For NiAuSn (I4/mmm), the strain along [100] under uniaxial stress is to be found at which the transverse strain equals 0.528 % to within 0.060 %. The question is answered by calculations with SevenNet-0, using SevenNet 0.13.0. No settings other than -1.5, -0.75, +0.75 and +1.5 % were considered in the calculations.

At +0.75 %, the first run yields -0.289 %.
The next run used -1.5 %, which gave 0.537 %. This setting was chosen on the side indicated by physics, since a crystal that is stretched in one direction usually shrinks across it and the preceding value was too low.
The target 0.528 % is thereby reached within the tolerance, and no further runs were made.
An interpolation between the runs gives about -1.475 % for exactly 0.528 %.